You vary the biaxial strain in its plane for AlCl3 (single layer) until its minimum direct gap comes to 5.462 eV within 0.004 eV. The calculations run in Quantum ESPRESSO 7.5 with PBE. You can run the calculation only at 0, +1, +2 and +3 %.

The first run, at 0 %, gives 5.471 eV. The first value is too high, and the setting behind it already lies at the edge of the range. The remaining candidates all lie on one side, and +2 % comes next. It yields 5.430 eV.

Since the results at 0 % and +2 % bracket the target, you try +1 %, which lies between them, and get 5.461 eV. This lies within the tolerance, so the search stops. An interpolation between the runs puts exactly 5.462 eV at about +0.90 %.